## Picking one of the crystals of space group C2/m by its density

I looked for a crystal among 11 crystals of space group C2/m whose density is 5.41 g/cm³ to within 0.10 g/cm³, computing one at a time with MACE-MPA-0+D3(BJ) in MACE 0.3.16. The mean atomic mass is already known for each candidate:

```json
[
  {"candidate": "LuYO3", "mean atomic mass (u)": 62.4},
  {"candidate": "Sc5InN6", "mean atomic mass (u)": 35.3},
  {"candidate": "Mg3Zn2Pb3S8", "mean atomic mass (u)": 67.6},
  {"candidate": "HgSiO3", "mean atomic mass (u)": 55.3},
  {"candidate": "Li2TaNbO6", "mean atomic mass (u)": 38.4},
  {"candidate": "YAl2Cu3O6", "mean atomic mass (u)": 35.8},
  {"candidate": "ZrHf4S10", "mean atomic mass (u)": 75.1},
  {"candidate": "W2TeSe3", "mean atomic mass (u)": 122.0},
  {"candidate": "Ga2Se2S3", "mean atomic mass (u)": 56.2},
  {"candidate": "Y3InN4", "mean atomic mass (u)": 54.7},
  {"candidate": "Si3GeO8", "mean atomic mass (u)": 23.7}
]
```

The choice uses a trend from earlier results for crystals of space group C2/m: where the mean atomic mass is higher, the density is mostly higher too.

The first candidate is Sc5InN6, with a density of 5.15 g/cm³. Fell short. Next, Li2TaNbO6, whose mean atomic mass is higher at 38.4 u, gives 5.34 g/cm³. It matches 5.41 g/cm³, which ends the search after two runs.